### Finding the biaxial strain in the (010) plane that gives Ta2O5 (Pmmn) a chosen effective electron mass

The goal is to find the biaxial strain in the (010) plane that gives Ta2O5 (Pmmn) an effective electron mass of 0.509 mₑ, within 0.007 mₑ. Calculations with PBE in VASP are used for this. The set of possible settings is 0, +0.75, +1.5 and +2.25 %, and no others can be run.

The first calculation is at +1.5 %. The result is 0.528 mₑ. The first result is too high. It is not yet clear which way to go. To find out, a run at 0 % follows. It gives 0.468 mₑ.

A linear estimate from the last two runs puts the target near +1.02 %. The closest setting I can use is +0.75 %. The result there is 0.492 mₑ. The settings +0.75 % and +1.5 % are neighbours. The target of 0.509 mₑ lies between their results. Neither result is within the tolerance. The closest one is +0.75 %, with 0.492 mₑ. A straight line between the two results reaches the target at about +1.10 %.